For GaInO3 (R3c) I look for the biaxial strain in the (11-20) plane that brings the minimum direct gap to 3.12 eV within 0.03 eV. The runs are HSE06@PBE calculations done in GPAW 26.7.0. The structures used here had been relaxed beforehand with PBE, not with the method of the calculations themselves. The available settings are limited to -3, -1.5, 0, +1.5 and +3 %. No other settings can be run.

Beginning with +3 %, I get 2.66 eV. I began at an extreme setting, and the value came out too low. That leaves the settings on a single side, and of these I take 0 % next. The result is 3.00 eV. The linear estimate through the last two points is -1.1 %. Taking the nearest available setting, -1.5 %, I obtain 3.12 eV. That meets the target: at -1.5 % the value is 3.12 eV, after three runs in all.

For reference, here are all the runs described so far, in the order they were made.

| strain (%) | minimum direct gap (eV) |
|---|---|
| 3 | 2.66 |
| 0 | 3.00 |
| -1.5 | 3.12 |